Thickness of a film with (100) faces as a means of setting the work function of TaVN2 (Imm2)

The aim is to identify the thickness of a film with (100) faces for which TaVN2 (Imm2) exhibits a work function of 4.325 eV within 0.002 eV. The calculations employ PBEsol as implemented in VASP. Runs could be performed exclusively at 4.3, 5.7, 7.1 and 8.5 Å, and no intermediate settings were considered.

The search starts at 4.3 Å and returns 4.033 eV.

A result that is too low at the outermost setting leaves only one direction open. The subsequent run therefore used 7.1 Å, for which the value was 4.324 eV.

This falls within the tolerance, and the search is accordingly concluded.